Worked exercise: screening crystals of space group P4/mmm for a given mean nearest-neighbour distance

We searched among 14 crystals of space group P4/mmm for one with a mean nearest-neighbour distance of 2.741 Å, within 0.040 Å, calculating the mean nearest-neighbour distance of one candidate at a time with LDA in VASP. The table below listed the candidates with their mean atomic mass, which was known before the search began.

```
candidate,mean atomic mass (u)
Ta3Mo,160
HfGa3Ni12,68
FePd,81
ScMn2CrN,44
Co2SiGe,55
MgCdTe2,98
LaY2BiSe4,105
BaSrTiSnO6,49
YSc2GaN4,38
NbAl5Rh4,64
NaBr2F,50
Al5GaN6,24
Re5Mo3,152
Mg2ZrHfO6,41
```

The choice was guided by earlier results for crystals of space group P4/mmm: among them, a higher mean atomic mass mostly came with a larger mean nearest-neighbour distance. The search started with NaBr2F. Its mean nearest-neighbour distance was 2.390 Å. The value lay below the target, so the search moved to a higher mean atomic mass. For MgCdTe2, with 98 u, the calculation gave 2.954 Å. Drawing a straight line through the last two results, we estimated that the target lay at a mean atomic mass of about 80 u. The closest remaining candidate was FePd (81 u), which gave 2.618 Å. The search was closed after three runs. Based on what had been computed and on the rule that steered the choice of candidates, a mean atomic mass between 81 u and 98 u was expected for the wanted crystal. No untried candidate fell between those bounds. The result nearest to the goal was 2.618 Å, obtained for FePd.